For Al3InAs4 (P-43m), the aim is a transverse strain of 0.13 %, within 0.03 %. The question is what strain along [110] under uniaxial stress gets there, and PBE+D3 calculations in GPAW 26.7.0 answer it. Here the choice is restricted: a run can be set up at -1, -0.5, +0.5 and +1 %, but nowhere else.

Starting at +0.5 %, the calculation gives -0.13 %.
The result so far is too low, and physics points the way: a crystal that is stretched in one direction usually shrinks across it. Moving accordingly to -0.5 % gives 0.13 %.
That meets the target within the tolerance, so no further runs are needed.